# Finding the biaxial strain in the (010) plane at which In5As3P2 (Imm2) reaches the wanted minimum direct gap

The question was what biaxial strain in the (010) plane brings the minimum direct gap of In5As3P2 (Imm2) to 0.31 eV, give or take 0.02 eV. I searched for the answer with r2SCAN in VASP. The settings available to me are -0.75, 0, +0.75 and +1.5 %, and nothing in between.

I began with 0 %, which gave 0.39 eV. That is too high, and from one run I couldn't tell which way to go, so I tried +0.75 % next. It gave 0.35 eV.

A linear estimate from the two latest runs gives about +1.50 %. The nearest available setting is +1.5 %, and there the result was 0.24 eV. I ended without a setting that works. +0.75 % and +1.5 % are adjacent settings whose results bracket 0.31 eV, yet both miss the tolerance. +0.75 % comes closest at 0.35 eV, and interpolating linearly puts the target near +1.02 %.